For SiGe (Cm), which biaxial strain in the (001) plane brings the strain normal to the plane to −2.1 %, give or take 0.2 %? We find out by running CHGNet 0.3.0 in the chgnet package. In this set of calculations, runs are possible at -1.6, -0.8, +0.8 and +1.6 % and nowhere in between.

At −0.8 %, the first result is 1.0 %.

So far the result is too high. We know that a crystal that is stretched in a plane usually gets thinner across it. That points us to +1.6 %, and this run gives −2.1 %.

This is within the tolerance, and no further runs are needed.